I now ask what biaxial strain in the (010) plane brings the minimum direct gap of AlIn3AsP3 (Cm) to 1.200 eV, allowing a tolerance of 0.020 eV. To find out, I carried out a series of r2SCAN+D3(BJ) calculations in the unnamed code. The atomic positions and cell shapes are those obtained by an earlier relaxation with r2SCAN. Calculations are available only at the following settings: -1.2, 0, +1.2 and +2.4 %.

The run at 0 %, with which I began, gives 1.388 eV.

This is too high. Since one run does not tell me in which direction to move, I made a second run at +1.2 %, which gives 1.192 eV. The result falls within the tolerance, and two runs were enough to reach it.